It was to be found which of 11 crystals that contain antimony reaches a volume per atom of 20.4 Å³, within 0.5 Å³. For this, the candidates were calculated one at a time with PBE, using VASP. Known values of the mean atomic mass for all candidates are listed below.

| candidate | structure | mean atomic mass (u) |
|---|---|---|
| KSbO3 | Fd-3m | 41.77 |
| AlIn3Sb4 | P-4m2 | 107.31 |
| AlIn3Sb2N2 | P3m1 | 80.37 |
| Al3InSb4 | P1 | 85.35 |
| Mg3BiSb | P3m1 | 80.73 |
| SiSb | zinc blende | 74.92 |
| Ga4Sb3As | Pmm2 | 89.89 |
| Ga3Sb5 | P4/mmm | 102.25 |
| In5Sb | F-43m | 115.98 |
| Al3Sb2P | P4/mmm | 59.24 |
| GaSb | P4_12_12 | 95.74 |

Among crystals that contain antimony, earlier results indicate that the volume per atom is mostly larger where the mean atomic mass is higher. This served as a guide in the search.

A value of 29.5 Å³ was obtained for SiSb, the first candidate.

The result exceeded the target, and KSbO3, whose mean atomic mass was 41.77 u, was chosen for its lower mean atomic mass. It gave 15.0 Å³.

A linear estimate from the last two results places the target at a mean atomic mass of about 54.12 u. The nearest remaining candidate is Al3Sb2P, at 59.24 u, which gave 20.2 Å³.

This lies within the tolerance, and the search was stopped after three runs, with this crystal as the result.